The task is to find, among 11 films that contain sulfur, one with an ionisation energy of 5.987 eV, within 0.050 eV. Candidates are calculated one after another with PBEsol in GPAW. The following table collects the band gap of the candidates, as obtained in earlier calculations.

| candidate | crystal structure | film | band gap (eV) |
|---|---|---|---|
| LuCuS2(11-20) | P3m1 | 3.8 Å | 1.992 |
| In2CS(11-20) | R3m | 3.8 Å | 1.056 |
| BaSeS3(100) | P2_1/m | 10.9 Å | 1.121 |
| InCuSeS(11-20) | P3m1 | 8.0 Å | 0.558 |
| Zn4SeS3(11-20) | P3m1 | 5.7 Å | 2.535 |
| GaCuS2(11-20) | P3m1 | 3.7 Å | 1.898 |
| Hf3Sn3S10O2(110) | – | 8 Å, O at the surface | 0.780 |
| Na2SO4(001) | Fddd | 12.3 Å | 4.913 |
| CdPbS2(10-10) | R-3m | 5.8 Å | 1.055 |
| Mg3ZnS4(11-20) | P-6m2 | 4.2 Å | 2.649 |
| Ge2SeS(010) | Cm | 5.8 Å | 0.525 |

Among films that contain sulfur, a larger band gap has mostly gone with a higher ionisation energy in earlier results. This guides which candidate to try next.

First, CdPbS2(10-10) is calculated, with a result of 5.081 eV. The result is too low. Going to a larger band gap leads us to Mg3ZnS4(11-20) (band gap 2.649 eV), with a result of 5.997 eV. With this result inside the tolerance, the search stops here, after two runs.